# Setting the pressure to reach a chosen width of the top valence band in Bi2Te3 (tetradymite)

The aim is to find the pressure that gives Bi2Te3 (tetradymite) a width of the top valence band of 1.38 eV, to within 0.02 eV. We run calculations with r2SCAN+rVV10 in the unnamed plane-wave code to find it. The runs are limited to 0, 0.3, 0.7 and 1.5 GPa.

At 0 GPa, the first run gives 1.29 eV.

The search started at one end of the range, and the result was too low. That leaves only the settings on one side. I chose 0.3 GPa for the next run. The result was 1.37 eV. So the target of 1.38 eV is met within the tolerance. It took two runs.